Debye temperature of ZrN (rock salt) as a function of share of Zr replaced by Hf

The aim here is to find the share of Zr replaced by Hf at which ZrN (rock salt) has a Debye temperature of 668.3 K, give or take 8.0 K. Each run uses PBEsol in VASP. The available settings are limited to 0, 25, 50, 75 and 100 %.

We start at 100 %, which gives 511.1 K.

Run one used an extreme setting, and its value was too low. That leaves settings on one side only, and 50 % comes next, giving 573.4 K.

The result moved toward the target without reaching it, so 25 % comes next. It gives 617.1 K.

Since the last step helped but fell short, we continue to 0 %. The result is 673.4 K.

That is within tolerance of the target, so the search stops here after four runs.

Interpolated between the runs, the precise target of 668.3 K corresponds to about 2.3 %.

Here are all the runs from above, in the order they were carried out.

\begin{tabular}{lr}
\hline
share replaced (\%) & elastic Debye temperature (K) \\
\hline
100 & 511.1 \\
50 & 573.4 \\
25 & 617.1 \\
0 & 673.4 \\
\hline
\end{tabular}